### Finding the biaxial strain in the (001) plane that sets the mean nearest-neighbour distance of ZrHfO4 (Pc)

At which biaxial strain in the (001) plane does the mean nearest-neighbour distance of ZrHfO4 (Pc) reach 2.055 Å, within 0.001 Å? We answer this with PBEsol calculations in the unnamed plane-wave code. The available settings are -2.4, -1.6, -0.8 and 0 %. No other settings can be run.

First run: −2.4 %, giving 2.043 Å. Because stretching a crystal usually moves its atoms apart, a result that is too low calls for a move toward −0.8 %. That run gives 2.055 Å. This lies within the tolerance of the target. The search took two runs.